# Screening crystals of space group P-42_1m for a target minimum direct gap

LAK calculations in VASP 6.6.1, one candidate at a time, seek a minimum direct gap of 5.61 eV (within 0.10 eV) among 10 crystals of space group P-42_1m. Geometries come from a prior relaxation with r2SCAN. Known mean atomic mass of the candidates:

```
candidate,mean atomic mass (u)
Sr2MgSi2O7,30.6
SnSiO4,35.1
Ba2ZnGe2O7,49.8
Sr2MgPb2O7,60.5
MgTaNbO6,43.8
Sr2MgGe2O7,38.1
Ba2CdGe2O7,53.7
Ba2MgGe2O7,46.4
Sr2MgSn2O7,45.7
YAgTe2,113.0
```

In earlier results for crystals of space group P-42_1m, the minimum direct gap is mostly smaller where the mean atomic mass is higher. Candidates are chosen accordingly.

1. Starting with Sr2MgSn2O7 gives 2.99 eV.
2. This is too low, so a crystal with a lower mean atomic mass comes next: SnSiO4, with 35.1 u. It gives 3.20 eV.
3. The result is too low, so Sr2MgSi2O7 follows, with a lower mean atomic mass of 30.6 u. It yields 5.56 eV.

The value falls inside the tolerance, so the search stops with this crystal.